We set out to find which pressure gives MgO (rock salt) a band gap of 6.764 eV, within 0.010 eV, by calculating with HSE06@PBE in GPAW. The structures used here come from an earlier relaxation with PBEsol, a different method from the one used for the values. Only certain settings are open to the calculations here, namely 0, 1.5, 3 and 4.5 GPa.

The first run, at 0 GPa, gives 6.467 eV. The search began at an extreme setting, and the result came out too low. That leaves settings on one side only. Trying 1.5 GPa next gives 6.567 eV. On a straight line through the last two points, the target falls at about 4.5 GPa. The closest setting we can use is 4.5 GPa, and it yields 6.759 eV. That is within the tolerance, so the search stops here.